**The biaxial strain in the (001) plane at which Ti2AlCu (Pmmm) reaches a given volume per atom**

The task here is to find the biaxial strain in the (001) plane at which the volume per atom of Ti2AlCu (Pmmm) comes to 14.717 Å³, within 0.040 Å³. We answer it by calculation with PBEsol in VASP. For this question the available settings are -1.5, 0, +1.5 and +3 %, and the answer must be drawn from among them.

The search starts at +3 %, where the calculation gives 15.268 Å³. It helps here to recall that stretching a crystal usually gives it more volume. The value obtained so far is too high, so the next run uses +1.5 %, on the side this indicates, and yields 14.973 Å³.

By a linear estimate from the two latest runs the target lies at about +0.2 %, so the next run is made at 0 %, the nearest setting available. It gives 14.695 Å³. The target of 14.717 Å³ is thus met within the tolerance, and the search ends.